This search goes through 10 crystals with the zinc-blende structure to find a Debye temperature of 132.71 K, within 20.00 K. We calculate the Debye temperature with MACE-MPA-0+D3(BJ) in MACE 0.3.16 for one crystal at a time. The table below lists the mean atomic mass of each candidate, which is already known:

| candidate | mean atomic mass (u) |
|---|---|
| ZnSe | 72.2 |
| CdSe | 95.7 |
| AlSb | 74.4 |
| ZnO | 40.7 |
| InSb | 118.3 |
| SiC | 20.0 |
| CdS | 72.2 |
| InP | 72.9 |
| CdTe | 120.0 |
| GeC | 42.3 |

To choose among the candidates, the search uses what earlier results show for crystals with the zinc-blende structure, namely that a higher mean atomic mass mostly comes with a lower Debye temperature. For CdS, the first candidate, the calculated Debye temperature is 183.63 K. A higher mean atomic mass should bring the value down, so we try InP (72.9 u) and find 277.60 K. The value for InP moves the wrong way. Clearly the mean atomic mass is not all that counts. A higher mean atomic mass should bring the value down, so we try AlSb (74.4 u) and find 265.06 K. Since the value is too high, we choose InSb, with a higher mean atomic mass of 118.3 u. The calculation gives 177.06 K. This is too high, so the next candidate has a higher mean atomic mass: CdTe, with 120.0 u. It gives 139.67 K. So the search ends here, with the crystal it looks for.